## Biaxial strain in the (010) plane as a means of adjusting the volume per atom of Mg2Zn3O5 (Imm2)

We sought the biaxial strain in the (010) plane at which the volume per atom of Mg2Zn3O5 (Imm2) reaches 12.589 Å³, within 0.040 Å³, using SevenNet-0 calculations in SevenNet 0.13.0. Runs can be performed at -3, -1.5, 0, +1.5 and +3 %, and at no other setting.

We started at -1.5 % and obtained 12.156 Å³.
So far the result is too low. It is known that stretching a crystal usually gives it more volume. The search therefore moves to +1.5 %. There the value is 12.580 Å³.
This lies within the tolerance of the target value. No further runs are needed.